To find the strain along [100] under uniaxial stress that brings the volume per atom of OsP2 (Pnnm) to 14.62 Å³, within a tolerance of 0.01 Å³, a sequence of PBEsol calculations was run with the unnamed plane-wave code. Calculations are available only at -2, -1, 0, +1 and +2 %, so the answer has to be drawn from these settings.

The opening run is made at 0 % and returns 14.55 Å³. The result so far was too low, and since stretching a crystal usually gives it more volume, the next run used +1 %, which gave 14.62 Å³. Since this meets the target of 14.62 Å³ within the tolerance, the search ended here, having required two runs in all.